Calculations with PBE in GPAW were used to find the pressure at which LiAlSn2P4 (I-4) has a band gap of 1.35 eV, within 0.01 eV. Only 0, 1.5, 3 and 6 GPa are available as settings for these runs.

The first run, at 0 GPa, gave 1.12 eV. Since the first run already used an extreme setting and its value came out too low, the search could only continue in one direction. The next run was made at 1.5 GPa, which gave 1.19 eV.

The last two runs, joined by a straight line, reach the target at about 4.9 GPa. The run at 6 GPa, the nearest available setting, gave 1.34 eV. The target of 1.35 eV is met within the tolerance, so no further runs were needed.